The task: find the biaxial strain in the (0001) plane at which the minimum direct gap of WMo3SeS7 (P3m1) comes to 1.31 eV, within 0.02 eV. The runs use PBE+D3(BJ) in VASP. Only a limited set of settings is available. It consists of -1, 0, +1 and +2 %.

We start at 0 %. The result is 1.19 eV.

Too low, then. With one run, the direction is not yet clear. We try -1 % next and get 1.32 eV. This is within the tolerance. The search ends.